We search 9 crystals of space group P4/mmm that contain bromine for one with an elastic constant C13 of 4.74 GPa to within 0.70 GPa, computing each candidate in turn with SevenNet-l3i5 in SevenNet 0.13.0.

Earlier calculations give the mean nearest-neighbour distance of each candidate:

```
candidate  mean nearest-neighbour distance (Å)
Mg2SnPBr3                                 2.80
RbKBr2                                    3.56
LiCuBr2                                   2.70
CsRbBr2                                   3.70
CsKSn2Br6                                 3.16
Cs2AgPBr6                                 2.88
Cs2CuPBr6                                 2.84
CsPbBrCl2                                 3.13
Cs2HgPBr6                                 2.93
```

The choice of the next candidate follows a trend seen in earlier results for crystals of space group P4/mmm that contain bromine: a larger mean nearest-neighbour distance mostly accompanies a lower elastic constant C13.

The first candidate is Cs2CuPBr6, with an elastic constant C13 of 11.80 GPa.

To lower the result, the search moves to a larger mean nearest-neighbour distance with CsPbBrCl2 (3.13 Å), which gives 6.98 GPa.

Drawing a straight line through the last two results suggests a mean nearest-neighbour distance near 3.26 Å. The nearest remaining candidate is CsKSn2Br6 (3.16 Å), giving 7.81 GPa.

CsKSn2Br6 departs from the rule of thumb, as its result lies further from the target. Factors beyond mean nearest-neighbour distance play a role. Since the value lies above the target, we choose RbKBr2, a crystal with a larger mean nearest-neighbour distance (3.56 Å). It returns 4.55 GPa.

No further candidates need to be examined, since this crystal meets the tolerance.